## Finding the biaxial strain in the (001) plane that gives Ti2NiPd3Ge3 (Amm2) a chosen density

At which biaxial strain in the (001) plane does the density of Ti2NiPd3Ge3 (Amm2) reach 8.496 g/cm³, to within 0.009 g/cm³? Calculations with r2SCAN in VASP are used to find out. Calculations can be run only at the following settings: -2.25, -1.5, -0.75 and 0 %.

A first calculation at 0 % yields 8.428 g/cm³.

As things stand the result is too low. We know that stretching a crystal usually lowers its density, and this points towards -0.75 %. That setting gives 8.492 g/cm³. Since this is close enough to 8.496 g/cm³, the search ends at this point.